This brief records a search among 9 crystals of four elements for a maximum zone-centre phonon frequency without LO shift of 259 cm⁻¹ (tolerance 20 cm⁻¹). Each candidate is calculated in turn with UPET at the PET-MAD-S 1.6 level.

Earlier calculations provide the bulk modulus for every candidate, as given in the following table.

| candidate | bulk modulus (GPa) |
|---|---|
| NaSr2SiBr (P4mm) | 15 |
| InCu3Ag2Sn2 (Pm) | 80 |
| K2YTe2F (Cmmm) | 36 |
| YScInN3 (I4mm) | 176 |
| Al4SbAsP2 (Cm) | 67 |
| RbSrInP2 (P-4m2) | 20 |
| VInPb2O6 (Amm2) | 76 |
| In5SbAs2P2 (I-4m2) | 56 |
| ZrHfMo2N4 (P2/m) | 276 |

Previous calculations on crystals of four elements show that a higher maximum zone-centre phonon frequency without LO shift is mostly found together with a higher bulk modulus. The next candidate is chosen with this in mind.

Calculation begins with Al4SbAsP2, which gives 410 cm⁻¹.

Since the value exceeds the target, the next candidate has a lower bulk modulus. This is RbSrInP2 (20 GPa), which yields 281 cm⁻¹.

Being too high, the last result points to a lower bulk modulus. NaSr2SiBr, with 15 GPa, is calculated next and gives 257 cm⁻¹.

This is the crystal that was sought, and the search ends here.